Selection from crystals of four elements for a given maximum zone-centre phonon frequency without LO shift

Which of 10 crystals of four elements has a maximum zone-centre phonon frequency without LO shift of 660.31 cm⁻¹, within 20.00 cm⁻¹? Maximum zone-centre phonon frequency without LO shift is calculated one candidate at a time with PBEsol in SIESTA. The table gives the bulk modulus of each candidate, taken from earlier calculations.

| candidate | structure | bulk modulus (GPa) |
|---|---|---|
| SrZr2PbO6 | Fm-3m | 168.73 |
| AlIn3Bi2P2 | R3m | 48.47 |
| AlInSbN | P3m1 | 69.24 |
| Ba2YNbO6 | Fm-3m | 145.96 |
| Li6BrClO2 | P4/mmm | 54.58 |
| Ba2TaAlO6 | P4/mmm | 171.24 |
| AlNiCuAg | F-43m | 154.44 |
| CaZn2SbAs | P3m1 | 57.80 |
| BaZr2PbO6 | Pmm2 | 146.24 |
| AlGaIn2O6 | P-6m2 | 183.68 |

For crystals of four elements, earlier results link a higher bulk modulus mostly to a higher maximum zone-centre phonon frequency without LO shift, which guides the next choice.

AlGaIn2O6 first: 730.02 cm⁻¹. To bring the result down, SrZr2PbO6 was tried, having a lower bulk modulus of 168.73 GPa. It gives 847.78 cm⁻¹. SrZr2PbO6 moved away from the target, against the rule of thumb, so bulk modulus is not all that counts. The search continues. To bring the result down, Ba2YNbO6 was tried, having a lower bulk modulus of 145.96 GPa. It gives 806.06 cm⁻¹. The last two results, joined by a straight line, reach the target at a bulk modulus of approximately 66.41 GPa. The next candidate is therefore AlInSbN (69.24 GPa), giving 650.43 cm⁻¹. It is within tolerance, so this is the crystal sought.